# Screening crystals of space group Cm by band gap

We look for a crystal among 9 crystals of space group Cm whose band gap is 1.57 eV, within 0.10 eV. The band gap is calculated with rSCAN, using VASP, for one candidate after the other. Before these calculations, the structures had been relaxed with another method, PBEsol.

Here are the candidates with their mean atomic mass, which is known in advance.

| candidate | mean atomic mass (u) |
|---|---|
| Ga5InP6 | 54 |
| ZrWMoO8 | 45 |
| Al3NiRu3 | 63 |
| TaWCN | 98 |
| ZrHf2TiN4 | 69 |
| Si11Sn | 36 |
| Zn3CdO4 | 47 |
| TaNbO5 | 51 |
| In2Sn2Se5 | 96 |

Among crystals of space group Cm, earlier results suggest that the band gap is mostly smaller when the mean atomic mass is higher. The search makes use of this trend.

1. First, we calculate TaNbO5. The result is 2.50 eV.
2. That is too high. Moving to a higher mean atomic mass, we take ZrHf2TiN4, whose mean atomic mass is 69 u. Its result is 0.00 eV.
3. From a linear estimate, a mean atomic mass of about 58 u should hit the target. Of the remaining crystals, Ga5InP6 is closest at 54 u, and its result is 1.56 eV.

Since this is close enough to 1.57 eV, we have found the crystal and stop here after three runs.